This search varies the pressure for GaAs (zinc blende) until its change in volume per atom comes within 0.30 % of -9.87 %. Each run uses PBE in ABINIT. Runs are possible only at 2, 4, 6 and 8 GPa.

We start at 6 GPa and get -7.80 %.
The value is too high. To learn which way it moves, we run at 2 GPa as well and obtain -3.00 %.
By a straight line through the two latest runs, the target falls at about 7.7 GPa. The closest setting, 8 GPa, yields -9.78 %.
That is within the tolerance. The search ends after three runs.

In order of execution, the runs are as follows.

```
pressure (GPa)  change in volume (%)
6                              -7.80
2                              -3.00
8                              -9.78
```